We run UPET with PET-OMAD-S at several values of the pressure until the change in volume per atom of Zr4AlN3 (P6_3/mmc) lies within 0.200 % of −2.727 %. Runs are possible only at 2.5, 5, 7.5 and 10 GPa, and the search therefore stays within this set.

Starting at 10 GPa, we find −5.063 %. The first run uses the outermost setting and returns a value that is too low, so every remaining candidate lies on one side of it. The next run uses 7.5 GPa and gives −3.917 %.

From a linear estimate through the last two points, the target lies at about 4.9 GPa. At the nearest setting, 5 GPa, we find −2.698 %. With this result inside the tolerance around the target of −2.727 %, the search concludes after three runs.